# Finding a crystal with the wanted band gap among crystals that contain sulfur

The aim is to find, among 11 crystals that contain sulfur, one whose band gap is 1.35 eV to within 0.07 eV. Each candidate is calculated in turn with HSE06, using VASP. The mean atomic mass of each candidate is known beforehand and is shown below.

\begin{tabular}{lrr}
\hline
candidate & structure & mean atomic mass (u) \\
\hline
Ga2GeS & I-42d & 61.03 \\
GaHgSbS & R3m & 106.03 \\
CuBSeS & I2\_12\_12\_1 & 46.35 \\
Ga4SeC2S & I-4 & 51.74 \\
CdCu2GeS4 & Aem2 & 55.05 \\
ZnCdCu4Sn2S8 & C2 & 57.87 \\
CaS & P6\_3/mmc & 36.07 \\
Pb2TeS & R-3m & 143.51 \\
AlGa3Ag4S8 & C2 & 57.76 \\
BeAg2SiS4 & C2 & 47.63 \\
CdAg2SnTe3S & P1 & 107.71 \\
\hline
\end{tabular}

In earlier results for crystals that contain sulfur, the ones whose mean atomic mass is higher mostly have a band gap that is smaller, so the mean atomic mass is a useful guide here. To start, we calculate CdCu2GeS4 and get 1.46 eV. The value lies above the target, and ZnCdCu4Sn2S8, whose mean atomic mass of 57.87 u is higher, is tried next. The result is 1.37 eV. So this is the one, and no further candidates need checking.